For La3Ta2N3O4 (I-4m2), find the strain along [110] under uniaxial stress at which the volume per atom comes to 14.266 Å³ within 0.004 Å³. Each run is a calculation with PET-OMat-S in UPET. Runs can be done only at -2.25, -1.5, -0.75 and 0 %.

Run one is made at -0.75 % and gives 14.320 Å³.

Known from physics: stretching a crystal usually gives it more volume. With the current value too high, the search moves to -1.5 % and obtains 14.293 Å³.

From the last two runs, a linear estimate gives about -2.25 %. Of the settings available, -2.25 % is nearest: 14.265 Å³.

This is within the tolerance, so the search ends here.